For MnNiSb (half-Heusler), the aim is to locate the thickness of a film with (110) faces at which the density of states near the Fermi level equals 0.40 states/eV per atom within 0.01 states/eV per atom. The runs below were done with LDA in SIESTA. The geometries are taken from an earlier relaxation carried out with PBEsol. For this question the available runs cover 4.1, 6.2, 8.2 and 10.3 Å only.

At 4.1 Å, the starting point, the calculation yields 0.62 states/eV per atom. Too high at the extreme setting, so the next run moves inward. At 6.2 Å the result is 0.43 states/eV per atom. The last step went the right way but not far enough, so the next run is at 8.2 Å, further on, and gives 0.40 states/eV per atom. The result lies within the allowed deviation from the target, so the search ends after three runs.